The pressure required for a chosen mean nearest-neighbour distance in Ti2ZnSn (Pmmm)

For Ti2ZnSn (Pmmm), which pressure brings the mean nearest-neighbour distance to 2.7252 Å, within 0.0020 Å? Each trial is a PBEsol calculation in the unnamed plane-wave code. The available settings are 0, 1.5, 3, 4.5 and 6 GPa. There are no runs at any other setting.

First run, at 0 GPa: 2.7577 Å. The value so far is too high. Since pressure usually brings the atoms closer together, the next setting to try is 3 GPa, on the side that this points to. It gives 2.7349 Å. A linear estimate from the last two runs gives about 4.3 GPa. The closest available setting is 4.5 GPa, and it gives 2.7244 Å. That meets the target of 2.7252 Å within the tolerance, which ends the search.